# ScInN2 (P4/mmm): setting the density by strain along [001] under uniaxial stress

For ScInN2 (P4/mmm), we search for the strain along [001] under uniaxial stress that gives a density of 6.518 g/cm³, with a tolerance of 0.004 g/cm³. The calculations use PBEsol in Quantum ESPRESSO. The settings we are able to run are -1.5, -0.75, 0, +0.75 and +1.5 %, and no others.

The first run, at 0 %, gives 6.564 g/cm³. We know that stretching a crystal usually lowers its density. With the current value too high, that points towards +1.5 %, and the run there gives 6.518 g/cm³. That falls within the tolerance, so the search is finished.